The target was a band gap of 9.128 eV for BaF2 (fluorite), with a tolerance of 0.006 eV, and the setting to find was the biaxial strain in the (111) plane. All runs used B3LYP in VASP. The structures were not relaxed in these runs, as that had already been done with PBEsol. Only the settings -3, -2, -1 and 0 % were available for runs, so I could not check anything in between.

The first run, at 0 %, gave 9.084 eV.

The result from the first run, made at an end setting, was too low. Because no setting existed past that end, the search could only continue in one direction, and -2 % gave 9.167 eV.

A straight line through the last two runs reached the target at about -1.1 %. The nearest available setting was -1 %, which gave 9.125 eV.

Since that was close enough to 9.128 eV, no further runs were needed.